The question is which of 11 crystals of two elements has a density of 8.13 g/cm³, to within 0.20 g/cm³. The density is calculated for one candidate at a time with PBE+rVV10 in VASP 6.6.1.

The mean atomic mass is available for all the candidates, as follows.

```
candidate     structure  mean atomic mass (u)
Mg3Sb2            P-3m1                    63
Li2Se      antifluorite                    31
ZnS            wurtzite                    49
GaP            wurtzite                    50
TmS           rock salt                   100
PbSe          rock salt                   143
MgO2               Pa-3                    19
GaAs           wurtzite                    72
TaS2           P6_3/mmc                    82
GaSb        zinc blende                    96
BeTe        zinc blende                    68
```

Among crystals of two elements, a higher mean atomic mass has mostly gone with a higher density in earlier results. The search uses this as a guide.

1. A first run on GaSb returns a density of 5.39 g/cm³.
2. That is too low, so a crystal with a higher mean atomic mass is next: PbSe, whose mean atomic mass is 143 u. It gives 8.07 g/cm³.

That matches the target of 8.13 g/cm³. Search closed after two runs.